Selecting from crystals of space group Cm by density

Using PET-MAD-S 1.6 in UPET 0.3.1, candidates from 8 crystals of space group Cm are calculated one after another to find a density of 4.21 g/cm³, within 0.07 g/cm³.

Each candidate's mean atomic mass, known beforehand, appears in the table below.

```
candidate    mean atomic mass (u)
NbV3N5                      35.09
Al3GaO6                     24.67
Si7Ge9                      53.14
GaIn5As3P3                  80.13
TaAsP                       95.62
GaAlAs2                     61.64
AlIn4Sb3As2                100.14
Ge2TeS                      76.23
```

In earlier results for crystals of space group Cm, the density is mostly higher where the mean atomic mass is higher. This is used to choose the next candidate.

1. The search opens with NbV3N5, which gives 5.89 g/cm³.
2. The value lies above the target, so the search turns to a lower mean atomic mass and takes Al3GaO6, at 24.67 u. This gives 4.23 g/cm³.

With this result, the crystal sought has been found.